The following question is considered: at which pressure is a density of 9.39 g/cm³ obtained for PtSe2 (CdI2 type), within 0.02 g/cm³? It is answered by calculations with vdW-DF-cx in SIESTA 5.4.2. The settings open to calculation are restricted to 0, 1, 2 and 3 GPa.

At 3 GPa, the first run yields 9.86 g/cm³. The value obtained so far is too high. Since pressure raises the density, the next run is made at 1 GPa, which gives 9.58 g/cm³. From a straight line through the two most recent results, the target is expected at about -0.4 GPa. At 0 GPa, the closest setting available, 9.39 g/cm³ is obtained. Since this falls within the tolerance, the search is complete, three runs having been made.